**Finding the pressure at which TiSiTe2 (Pmm2) has the volume per atom we want**

Here is the question. At which pressure does the volume per atom of TiSiTe2 (Pmm2) reach 22.734 Å³, within 0.100 Å³? We answer it with rev-vdW-DF2 calculations in VASP. Nothing between the listed points is computed. The available settings are 0, 1.5, 3 and 4.5 GPa.

The search begins at 0 GPa, which gives 24.959 Å³. Right now we are too high. From physics, pressure lowers the volume per atom. So the next run should use 1.5 GPa. That run gives 23.994 Å³. Draw a straight line through the last two runs. It hits the target at about 3.5 GPa. The nearest setting we can use is 3 GPa, and it gives 23.285 Å³. Use the last two points for a linear estimate. That gives about 4.2 GPa. The available setting nearest to it is 4.5 GPa, with 22.709 Å³. That is close enough to the target. The search took four runs.